Search for a target minimum direct gap among crystals of space group P3m1

Which of 11 crystals of space group P3m1 has a minimum direct gap of 3.382 eV, within 0.200 eV? To answer this, the minimum direct gap is calculated for one candidate at a time with G0W0@PBE in VASP. Structural relaxation preceded the calculations and was carried out with PBEsol. Known values of the mean atomic mass for all candidates appear in the table below.

| candidate | mean atomic mass (u) |
|---|---|
| ScB3N4 | 16.7 |
| ScInO3 | 41.6 |
| AlBAs2 | 46.9 |
| ScAlO3 | 24.0 |
| Al3As2P | 43.6 |
| YAlO3 | 32.8 |
| Zn2Sn2SeS3 | 67.9 |
| LaAlO3 | 42.8 |
| ScGa2InO6 | 39.5 |
| ScB2N3 | 18.1 |
| LiSbSe2 | 71.7 |

Guided by earlier results for crystals of space group P3m1, in which a higher mean atomic mass mostly came with a smaller minimum direct gap, the search picks its candidates accordingly.

1. For the first candidate, YAlO3, the minimum direct gap comes out as 4.853 eV.
2. The value is above the target. Moving to a higher mean atomic mass, the search turns to AlBAs2 (46.9 u), which gives 1.083 eV.
3. A straight line through the last two results places the target at a mean atomic mass of about 38.3 u. Of the remaining candidates, ScGa2InO6 comes closest (39.5 u), and it gives 3.353 eV.

The search concludes with ScGa2InO6, whose value of 3.353 eV meets the target.